Calculations with PET-OMat-S in UPET were made for one candidate after another, to find among 11 crystals of space group R3m one with a maximum zone-centre phonon frequency without LO shift of 189.3 cm⁻¹ within 20.0 cm⁻¹. Each candidate was listed with its mean atomic mass, which was known beforehand.

| candidate | mean atomic mass (u) |
|---|---|
| CuAuI2 | 128.6 |
| Hf3V2CN4 | 70.5 |
| Al5Sb2P3 | 47.1 |
| Al4In3As4P3 | 60.4 |
| Ga5As4P | 67.9 |
| B4As2PN | 29.8 |
| AlInSbN | 69.4 |
| Ga3InBAs5 | 70.9 |
| NbSiC2 | 36.3 |
| Be3Cd2TeS4 | 50.8 |
| CoCuAgSn | 87.3 |

Among crystals of space group R3m, a higher mean atomic mass had mostly gone with a lower maximum zone-centre phonon frequency without LO shift in earlier results, and the candidates were chosen accordingly.

The first candidate was Al5Sb2P3, with a maximum zone-centre phonon frequency without LO shift of 425.3 cm⁻¹.

A result that high called for a higher mean atomic mass. The next candidate, Ga3InBAs5, with a mean atomic mass of 70.9 u, gave 601.8 cm⁻¹.

Against the rule of thumb, the result for Ga3InBAs5 lay further from the target than before. The mean atomic mass thus did not account for everything, and the search proceeded. Since the value was above the target, the search moved to a higher mean atomic mass with CuAuI2, at 128.6 u, which gave 137.8 cm⁻¹.

A result that low called for a lower mean atomic mass. The next candidate, CoCuAgSn, with a mean atomic mass of 87.3 u, gave 194.8 cm⁻¹.

With this result, the crystal that had been sought was found after four runs.